I searched 8 crystals of the Cu3Au type that contain tungsten for a Fermi velocity of 6.33 ×10⁵ m/s within 0.10 ×10⁵ m/s. The Fermi velocity of each candidate was computed individually with PBEsol in VASP 6.6.1.

The volume per atom of each candidate is known from earlier calculations and is listed in the following table.

| candidate | volume per atom (Å³) |
|---|---|
| W3Mo | 15.9 |
| Zn3W | 13.8 |
| AgW3 | 15.7 |
| Ir3W | 14.4 |
| Ru3W | 13.9 |
| Fe3W | 11.4 |
| Co3W | 11.2 |
| PtW3 | 15.4 |

For crystals of the Cu3Au type that contain tungsten, earlier results indicate that the Fermi velocity is mostly higher where the volume per atom is larger. I chose the candidates accordingly.

I began with Ru3W, which gave 5.06 ×10⁵ m/s. To bring the value up, I chose PtW3, whose volume per atom is larger at 15.4 Å³. Its result was 6.31 ×10⁵ m/s. With this result inside the tolerance, this crystal is the one sought, found after two runs.